Which of 9 crystals that contain indium has a minimum direct gap of 3.159 eV, to within 0.070 eV, is determined by calculating one candidate after another with r2SCAN in the unnamed plane-wave code.

The following table lists the volume per atom of the candidates as determined in earlier calculations.

```
candidate	structure	volume per atom (Å³)
AlIn3Sb3P	R3m	31.078
ScAlInN3	P3m1	10.762
LaInCu2O4	C2/m	15.905
Al2GaIn2As5	R3m	25.023
AlIn7N8	Cm	14.850
In2Si2O7	Fd-3m	9.531
In6SbAs3P2	P31m	28.516
Sc2Al2Ga2InN7	Imm2	10.223
YSc2InN4	I4/mmm	12.595
```

In earlier results for crystals that contain indium, the volume per atom and the minimum direct gap mostly change in opposite directions. This relation, limited to crystals that contain indium, served as a guide in the search.

The search is started with Sc2Al2Ga2InN7, which gives 1.948 eV. As the value falls short of the target, a candidate with a smaller volume per atom is chosen, namely In2Si2O7 (9.531 Å³), which yields 3.161 eV. This crystal is thus the one sought, and no further candidates were calculated. In total, two runs were made.